For MnPt3O8 (C2/m), the aim is to find the biaxial strain in the (001) plane at which the density becomes 9.60 g/cm³, within 0.01 g/cm³. This was done with MACE-MPA-0, using MACE 0.3.16. I should say that runs are possible at -1.5, -0.75, 0, +0.75 and +1.5 % and at nothing in between.

The first run, at 0 %, gave 9.54 g/cm³. Up to now the value is too low. It is known that stretching a crystal usually lowers its density. Following that, the search moves on to −0.75 %, where the result is 9.60 g/cm³. This result is close enough to 9.60 g/cm³, so no further runs are needed. The search took two runs in total.